This exercise finds the biaxial strain in the (001) plane giving Ca3Cu2Cl2O4 (I4/mmm) an in-plane stress of −1.2 GPa, within 0.2 GPa. All runs are MACE-MPA-0 calculations in MACE. The calculations can be set up for the following settings and no others: -1, -0.5, +0.5 and +1 %.

The first run, at +1 %, gives 2.3 GPa. The value so far is too high. Since more stretching needs more tensile stress, the next run uses −0.5 %. It gives −1.2 GPa. This falls within the tolerance. The search is complete after two runs.